# Finding the biaxial strain in its plane for a set mean nearest-neighbour distance in SbAsTe2S (single layer)

The search varies the biaxial strain in its plane until the mean nearest-neighbour distance of SbAsTe2S (single layer) matches 2.826 Å within 0.002 Å, using PET-MAD-S 1.6 in UPET 0.3.1. Only the settings -1.5, 0, +1.5 and +3 % are available for this search.

At +3 %, the first calculation gives 2.841 Å. So far the result is too high, and stretching a crystal usually moves its atoms apart. The next run therefore uses 0 % and yields 2.812 Å. A straight line through the two latest results meets the target near +1.4 %. The closest available setting is +1.5 %, which gives 2.826 Å. With this result inside the tolerance, the search concludes after three runs.